# Adjusting share of Nb replaced by V to reach a target density in Nb6CoRh (Pm-3)

Calculations at the PBEsol level in the unnamed code are used here to find at which share of Nb replaced by V the density of Nb6CoRh (Pm-3) equals 8.8 g/cm³, within 0.1 g/cm³. We can run the calculations at 0, 16.7, 50, 83.3 and 100 %, and at no other settings.

At 50 %, the first result is 8.5 g/cm³.
Next comes 16.7 %, because the value is too low and one run alone does not tell which way to go. This gives 9.0 g/cm³.
At this point the search stops with no setting inside the tolerance. For the neighbours 16.7 % and 50 % the results enclose 8.8 g/cm³, and the nearer one is 16.7 %, with 9.0 g/cm³. Drawing a straight line between the two results gives about 30 % for the target.